There are 13 candidates, all crystals that contain vanadium. The goal is a density of 6.433 g/cm³, with a tolerance of 0.200 g/cm³. Calculations use PBEsol in GPAW 26.7.0, one crystal at a time. Each candidate's mean atomic mass is listed below. No calculation is needed for it.

```
candidate  structure  mean atomic mass (u)
NbV4Si3       I4/mcm                  47.6
V2ZnAl        P4/mmm                  48.6
NbVN2          P-6m2                  43.0
V2SbTe         P-6m2                  87.8
TaV3B4           P-1                  47.1
V6AlGe          Pm-3                  50.7
TaNb3VN5          Cm                  58.1
VCrP2          P-3m1                  41.2
V3Ge           Pm-3n                  56.4
Ta2Nb3VN6       P3m1                  64.6
NbVO4           Cmmm                  34.6
VMnO3            R32                  30.8
ZrV2IrSi4         Pm                  62.2
```

Earlier results for crystals that contain vanadium show a trend. Those with a higher mean atomic mass mostly have a higher density. This guides the choice. The first candidate is V2ZnAl. Its density comes out at 5.963 g/cm³. The result is too low. Next is V6AlGe, with a higher mean atomic mass (50.7 u). It gives 6.317 g/cm³. This is the crystal sought. The search ends after two runs.